I want the density of BaSr2Ti2SnO9 (P3m1) to come to 5.517 g/cm³, within 0.010 g/cm³, and I search for the biaxial strain in the (11-20) plane that achieves this with PET-OMat-S calculations in UPET 0.3.1. I can only run the calculations at 0, +1, +2 and +3 %, so the answer must be picked from these settings.

Starting at 0 %, I obtain 5.676 g/cm³.

With the value too high, I look at what we know: stretching a crystal usually lowers its density. This points me to +2 %, and that run gives 5.517 g/cm³. This is close enough. The answer is +2 %, with 5.517 g/cm³.